The aim is a density of 6.94 g/cm³ for Nb2WMoO8 (C2/m), within 0.01 g/cm³, and the setting to vary is the biaxial strain in the (100) plane. Each run is a PBE calculation in the unnamed plane-wave code. My calculations are limited to the following settings: 0, +0.8, +1.6 and +2.4 %.

The first run, at +0.8 %, gives 7.02 g/cm³.

I have a value that is too high. Because stretching a crystal usually lowers its density, the next setting to try is +2.4 %, and it yields 6.94 g/cm³. The result lies within the tolerance of the target, so I am done after two runs.